This section determines the share of Ni replaced by Pd at which the lattice parameter b of FeCo2Ni5 (Pm) equals 2.44 Å to within 0.01 Å, using PBEsol calculations in VASP. Calculations can be carried out only at 0, 40, 60, 80 and 100 %.

Starting at 80 %, the calculation returns 2.64 Å. This exceeds the target. To establish which way the value changes, a second run is made at 40 %, with the result 2.57 Å. The last step was in the correct direction but too small. A further step to 0 % yields 2.44 Å. With this result inside the tolerance, the search ends.

The following table collects all runs described above, in chronological order.

| share replaced (%) | b (Å) |
|---|---|
| 80 | 2.64 |
| 40 | 2.57 |
| 0 | 2.44 |